# Reaching a wanted surface energy in CoAg (R-3m): a scan of the thickness of a film with (11-20) faces

For CoAg (R-3m), the thickness of a film with (11-20) faces is varied until the surface energy reaches 1.17 J/m² within 0.01 J/m², with each run calculated by PBE in VASP 6.6.1. At settings other than 4.1, 5.4, 6.8 and 8.1 Å, no runs could be done.

A first run at 8.1 Å results in 1.03 J/m². With the first run at the limit of the range and its value too low, only the settings on the far side were left to try. 6.8 Å came next and gave 1.05 J/m². The direction was right, but the step was too small. A run further on, at 5.4 Å, gives 1.10 J/m². The value approached the target but did not reach it, so 4.1 Å is tried next and gives 1.17 J/m². The result lies close enough to 1.17 J/m² to count as a match, and the search stopped here.